### Which crystal to pick among crystals that contain calcium for a target band gap

Using r2SCAN in VASP 6.6.1, the band gap was calculated for one candidate at a time, to find which of 9 crystals that contain calcium reaches 2.215 eV, within 0.200 eV. For reference, here is the mean nearest-neighbour distance of every candidate, taken from previous calculations.

| candidate | mean nearest-neighbour distance (Å) |
|---|---|
| CaScSiH (P-6m2) | 2.39 |
| Ba3CaTa2O9 (P6_3/mmc) | 2.17 |
| CaPbF4 (R-3m) | 2.39 |
| CaZn3O4 (R-3m) | 2.19 |
| Ca2ZnP2 (I4/mmm) | 2.47 |
| Ca2AuC (Cmcm) | 2.64 |
| CaYCu3S4 (P-43m) | 2.52 |
| Ca2NiWO6 (I4/m) | 2.03 |
| CaSnO2 (R3m) | 2.17 |

Earlier results for crystals that contain calcium show that those with a larger mean nearest-neighbour distance mostly have a smaller band gap. This guides the choice of the next candidate.

First in line is Ca2ZnP2. Its band gap is 0.622 eV. Below the target, so the search turns to a smaller mean nearest-neighbour distance. For CaZn3O4, with a mean nearest-neighbour distance of 2.19 Å, the result is 2.202 eV. So this is the crystal we were after, and no further candidates need checking.